Aim of this series: the biaxial strain in the (100) plane giving CaLi4B2O6 (Pnnm) a band gap of 6.349 eV within 0.020 eV, found from runs with HSE06@PBE in GPAW. Geometry: relaxed with PBE prior to the calculations recorded here. Only the settings -1.5, 0, +1.5 and +3 % were available for runs.

A first calculation at 0 % gave 6.512 eV. Too high. With only one point the direction was not known, so a second run followed at +3 %, giving 6.202 eV. Fitting a straight line to the last two runs gave about +1.6 %. The closest setting on hand, +1.5 %, was run next and gave 6.362 eV. The search ended here, since the result was inside the tolerance. Total: three runs.

Each run described above is listed here in the order it was done.

| strain (%) | band gap (eV) |
|---|---|
| 0 | 6.512 |
| 3 | 6.202 |
| 1.5 | 6.362 |